The task is to find the share of Ta replaced by Bi at which Ta2O5 (Cmmm) has a lattice parameter b of 13.01 Å, within 0.01 Å. Each trial is an SG4 calculation in VASP. Only the settings 0, 8.33, 12.5 and 25 % can be computed. Intermediate values are not available.

We begin at 12.5 % and obtain 13.12 Å. The value is above the target. One run alone does not show the direction to move in, so we try 8.33 % next and obtain 13.09 Å. Since the last step helped without reaching the target, we carry on to 0 % and find 13.01 Å. The value is now close enough to 13.01 Å, and no further runs are needed.

Below, the runs just described are set out in the order in which they were carried out.

| share replaced (%) | b (Å) |
|---|---|
| 12.5 | 13.12 |
| 8.33 | 13.09 |
| 0 | 13.01 |